**Uniaxial stress of TaMoAs2Cl2 (Cm) versus strain along [001] under uniaxial stress: search for a target value**

For TaMoAs2Cl2 (Cm), the strain along [001] under uniaxial stress giving a uniaxial stress of 2.4 GPa (within 0.2 GPa) is determined by PBE+D3(BJ) calculations in GPAW. The available settings are limited to -2.4, -1.2, +1.2 and +2.4 %.

The first run, at -2.4 %, gives -4.2 GPa. The current value is too low, and more stretching needs more tensile stress. The search therefore moves to +1.2 %, which yields 1.9 GPa. The last step went the right way but not far enough, so +2.4 % is next. It gives 2.7 GPa. The target of 2.4 GPa lies between the results for +1.2 % and +2.4 %, which are neighbouring settings, yet neither result is within tolerance. The search ends without a match. The nearest result, 2.7 GPa, comes from +2.4 %. Linear interpolation places the target at about +1.9 %.

The runs, listed in the order in which they were made:

| strain (%) | uniaxial stress (GPa) |
|---|---|
| -2.4 | -4.2 |
| 1.2 | 1.9 |
| 2.4 | 2.7 |